## Searching crystals that contain molybdenum for a target mean nearest-neighbour distance

Which of 12 crystals that contain molybdenum has a mean nearest-neighbour distance of 1.923 Å, within 0.030 Å? Candidates were calculated one after another with PET-MAD-S 1.6 in UPET 0.3.1.

For every candidate, the mean atomic mass is available beforehand, as listed below.

| candidate | structure | mean atomic mass (u) |
|---|---|---|
| MoSnS4 | Imma | 57.15 |
| TaNb2Mo3 | P4/mmm | 109.10 |
| TiMo2SnSe8 | C2/m | 82.52 |
| MoB | I4_1/amd | 53.38 |
| WMoN | R3m | 97.93 |
| MoH2 | fluorite | 32.66 |
| ZrMoN2 | P-3m1 | 53.80 |
| NbMo2N3 | P6_3/mmc | 54.47 |
| ZrMoCS | P6_3mc | 57.81 |
| WMoO6 | Pmm2 | 46.97 |
| Mo2N | CdI2 type | 68.64 |
| TaMo2N3 | P-6m2 | 69.15 |

Earlier results for crystals that contain molybdenum show that those with a higher mean atomic mass mostly have a larger mean nearest-neighbour distance, and this trend guided the choice of candidates.

1. The first candidate, MoB, gives a mean nearest-neighbour distance of 2.093 Å.
2. Next, MoH2 was chosen for its lower mean atomic mass of 32.66 u, since the previous value was too high. It yields 1.902 Å.

The search among crystals stopped here, with the sought crystal identified after two runs.